**Finding the biaxial strain in the (100) plane that gives Ga2Ru (Fddd) the wanted volume per atom**

We want to find the biaxial strain in the (100) plane at which Ga2Ru (Fddd) has a volume per atom of 14.197 Å³, within 0.040 Å³. The runs are done with PET-OMAD-S in UPET 0.3.1. Keep in mind that calculations are available only at -2, -1, 0, +1 and +2 %, so the answer has to be one of these settings.

We start at 0 % and obtain 13.847 Å³. So far the result is too low. Recall that stretching a crystal usually gives it more volume. Following that, we try +2 % next and obtain 14.210 Å³. The result lies within the tolerance, and we are done. Interpolated between the runs we made, the setting for exactly 14.197 Å³ is about +1.93 %.